The goal is a lattice parameter a of 3.796 Å for Ga2In2Se3S (P3m1), give or take 0.002 Å. The question is what pressure gets there. We use r2SCAN+D3(BJ) calculations in GPAW 26.7.0 to find out. Runs were possible at a fixed set of settings only. These were 0, 0.5, 1 and 2 GPa.

We start at 1 GPa. The result is 3.816 Å. The current value is too high. Here the physics helps, since pressure usually shortens the lattice parameters. The next setting is therefore 2 GPa. It gives 3.795 Å. The target is reached, and the search ends after two runs. Between the runs, interpolation places the exact target of 3.796 Å at around 1.952 GPa.